# Which biaxial strain in the (001) plane gives the wanted strain normal to the plane for MgHgS2 (P-4m2)

The strain normal to the plane of MgHgS2 (P-4m2) should come to -1.7 %, within 0.3 %. I search over the biaxial strain in the (001) plane, with LDA in CP2K. My choice is limited to -2, -1, +1 and +2 %.

The first run, at -1 %, gives 1.6 %. I need to correct a value that is too high. Given that a crystal that is stretched in a plane usually gets thinner across it, the setting to try is +2 %. It yields -3.3 %. From a straight line through the last two runs: about +1.0 %. Next run at +1 %, the closest I can use. Result: -1.6 %. This is close enough to -1.7 %. The search ends after three runs.

All runs described above are listed below in the order I made them.

```
strain (%)	normal strain (%)
-1	1.6
2	-3.3
1	-1.6
```